Using PBEsol in VASP 6.6.1, I look for the share of In replaced by Al at which InN (zinc blende) reaches a Debye temperature of 537.62 K, within 20.00 K. I can run calculations only at the following settings: 25, 50, 75 and 100 %.

At 100 %, the result is 917.48 K.

My first run used the setting at one end of the range, and its result came out too high. That leaves only settings on one side, so I ran 50 % next, which gives 536.93 K.

This meets the target within the tolerance, which ends the search after two runs.

By interpolation, the setting for exactly 537.62 K is about 50.1 %.